Which of 15 crystals of four elements has a band gap of 3.22 eV, within 0.10 eV? The band gap is calculated for one candidate at a time with HSE06@PBE in GPAW. All structures used here had first been relaxed with PBEsol. Each candidate's mean atomic mass, known beforehand, is given in the table below.

| candidate | mean atomic mass (u) |
|---|---|
| MgAg2C2O6 (R-3) | 32.7 |
| Al2GaP2N (I-4m2) | 33.3 |
| Ge4Sn2Te3Se3 (Cm) | 95.6 |
| Al3Ga2Sb2As3 (Cm) | 68.9 |
| Al2Ga2Sb3As (Fmm2) | 79.2 |
| Na2TaNbO6 (P4/m) | 41.6 |
| Al3GaSbAs3 (R3m) | 62.1 |
| Zn3In2GeO8 (Cm) | 44.7 |
| NaBiSeS (R3m) | 85.8 |
| Ga2In2As3P (Pm) | 78.1 |
| Si2GeSn3N8 (C2) | 42.6 |
| SiGeSn2O8 (Cmmm) | 38.8 |
| Sn2Pb4Te3Se3 (Cm) | 140.5 |
| Mg2ZnCdS4 (P4mm) | 44.3 |
| NaLaCd4P4 (P2/m) | 73.5 |

Among crystals of four elements, a higher mean atomic mass has mostly gone with a smaller band gap in earlier results, and the choice is guided by this. For Mg2ZnCdS4, the first candidate, the band gap comes out at 1.57 eV. The result falls short of the target. The next candidate is therefore MgAg2C2O6, whose mean atomic mass is lower at 32.7 u, and it yields 3.20 eV. As the value meets the target of 3.22 eV within the tolerance, the search ends with this crystal.